# Finding the biaxial strain in the (0001) plane that gives WMoTe3S (P3m1) the wanted in-plane stress

For WMoTe3S (P3m1), I'm looking for the biaxial strain in the (0001) plane that gives an in-plane stress of 1.883 GPa ± 0.400 GPa, using rev-vdW-DF2 in VASP. The runs are limited to the following settings: -2, -1, +1 and +2 %.

Run 1 at −2 % comes out at −3.872 GPa. The value so far is too low. Since more stretching needs more tensile stress, the next run goes to −1 %, which gives −1.855 GPa.

Drawing a straight line through the last two results puts the target near +0.9 %. I ran the nearest setting, +1 %, and got 1.711 GPa. Good enough. The search ends here, after three runs in total.